Calculations with PBEsol in VASP 6.6.1 are used to find the biaxial strain in the (0001) plane that brings the band gap of Zn5Te3Se2 (R3m) to 0.526 eV, within 0.007 eV. Calculations can be done at -3.6, -2.4, -1.2 and 0 % and at no other setting.

A first calculation at 0 % yields 0.550 eV. A value that is too high at the outermost setting leaves a single direction open. The search therefore continues with -1.2 % and obtains 0.521 eV. The result lies close enough to 0.526 eV, so the search stops after two runs.